# Search over biaxial strain in the (110) plane for a target density in ScPdSb (half-Heusler)

Using PBE in CP2K 2026.2, we searched for the biaxial strain in the (110) plane that brings the density of ScPdSb (half-Heusler) to 6.809 g/cm³, with a tolerance of 0.010 g/cm³. Only the settings 0, +0.75, +1.5 and +2.25 % were available for runs, and no values between them have been computed.

We began at 0 % and obtained 6.897 g/cm³. The value obtained so far was too high, and since stretching a crystal usually lowers its density, the search moved to +0.75 %, which gave 6.836 g/cm³. The direction was right but the step was too small, so the following run went further, to +1.5 %, where we found 6.777 g/cm³. With the neighbouring settings +0.75 % and +1.5 % bracketing the target of 6.809 g/cm³ but neither result within the tolerance, the search concluded without success. Of the two, +0.75 % came nearest, at 6.836 g/cm³. Linear interpolation between them gives an estimate of about +1.09 %.